Locating the share of Ge replaced by C that sets the lattice parameter c of Si3Ge3N8 (Pm)

Calculations with PBEsol in GPAW 26.7.0 were used to find the share of Ge replaced by C at which Si3Ge3N8 (Pm) has a lattice parameter c of 7.875 Å, within 0.040 Å. The calculations are limited to 0, 33.3, 66.7 and 100 %.

At 100 %, the first calculation gave 6.988 Å.

The search began at an extreme setting. That run gave a value below the target. All remaining candidates therefore lie on one side. The next run, at 66.7 %, gives 7.307 Å.

From the last two runs, a linear estimate puts the target at about 7 %. The run at the nearest setting, 0 %, yielded 7.879 Å.

This lies within the tolerance of the target value. No further runs are needed.